Which of 10 crystals that contain cadmium has a band gap of 2.16 eV, to within 0.09 eV? To answer this, the band gap is calculated with WC in Quantum ESPRESSO 7.5 for one candidate at a time. The structures used here are those obtained from a previous relaxation with r2SCAN. The mean atomic mass of each candidate, already known, is listed in the following table.

```
candidate    structure  mean atomic mass (u)
Cd2SiGeAs3P         P1                    73
CdSiN2            R-3m                    42
CdAg         CsCl type                   110
Cd3Te2Se         P-3m1                   112
Mg3ZnCd4O8          P1                    45
CdCN2             R-3m                    38
CdGeN2            R-3m                    53
Mg4CdS5            R3m                    37
Mg2Cd4Se3S3       P3m1                    69
SrCd2Bi2         P-3m1                   146
```

In earlier results for crystals that contain cadmium, the mean atomic mass and the band gap mostly move in opposite directions, those with a higher mean atomic mass having a smaller band gap. This serves as a guide to the choice. Mg3ZnCd4O8 is calculated first and gives 0.67 eV. This result is too low, so a crystal with a lower mean atomic mass is taken next: Mg4CdS5, with a mean atomic mass of 37 u. It gives 2.18 eV. With this value, the crystal meets the target of 2.16 eV and the search is complete after two runs.